Which of 12 crystals that contain sulfur reaches a minimum direct gap of 1.55 eV, within 0.04 eV? Candidates are calculated one after another with PBE+D4 in VASP. Structural relaxation was done separately, with PBE+D3(BJ), before these runs. The candidates, with their known mean atomic mass:

```
candidate	structure	mean atomic mass (u)
Ga6In6TeSe9S2	P31m	83.74
Ga2In2Se3S	P3m1	79.76
GaIn2Se2S	Cm	81.56
Ga2SeS	C2/m	62.62
In2SeS	P3m1	85.17
Ga3InS4	P3m1	56.53
In3Se2S	Cm	89.08
InS	P-6m2	73.44
Bi2Sb2Te2Se3S	Pm	118.57
BiSbS2I2	Pmn2_1	108.11
GaIn3Se3S	Cm	85.39
GaS	R3m	50.89
```

In earlier results for crystals that contain sulfur, the mean atomic mass and the minimum direct gap mostly move in opposite directions. A candidate with a higher mean atomic mass is therefore expected to have a smaller minimum direct gap. First run: InS, giving 0.77 eV. The result is below target. Next is GaS, with a lower mean atomic mass of 50.89 u, giving 1.54 eV. The target is met within the tolerance, and this crystal ends the search.